Using TPSS in VASP, the effective hole mass of Li14P2N6O3 (P-3) is calculated at several values of the biaxial strain in the (0001) plane until it comes to 2.129 mₑ, within 0.020 mₑ. These values rest on structures relaxed earlier with r2SCAN. Only the following settings can be run: -2.4, -1.2, 0 and +1.2 %.

Starting at 0 %, the value comes out as 2.346 mₑ. The value is above the target. With a single point the direction is not yet known, so we try +1.2 % next and get 2.486 mₑ.

The linear estimate from the last two runs is about -1.9 %. The nearest setting that can be used is -2.4 %. It gives 2.130 mₑ. That is close enough to the target 2.129 mₑ, and the search ends after three runs.